Volume per atom of TiN (rock salt) as a function of biaxial strain in the plane normal to [001]

The aim is to find the biaxial strain in the plane normal to [001] for which TiN (rock salt) has a volume per atom of 8.76 Å³, to within 0.05 Å³. Calculations with r2SCAN, carried out in the unnamed code, serve this purpose. The set of permitted settings comprises -4.88, -2.49, -0.85, 0, +2.3 and +2.38 % and nothing beyond these.

A first calculation is carried out at 0 % and returns 9.49 Å³. The result so far is too high. The relation that stretching a crystal usually gives it more volume determines the side on which the search continues, and the calculation at −2.49 % yields 9.12 Å³.

The last two runs, joined by a straight line, indicate the target at roughly −4.913 %. The closest setting that can be used is −4.88 %, where the result is 8.78 Å³. The target is thereby reached within the tolerance, and the search closes after three runs.

All of the runs are collected below, in the sequence in which they were made.

```
strain (%)	volume per atom (Å³)
0	9.49
-2.49	9.12
-4.88	8.78
```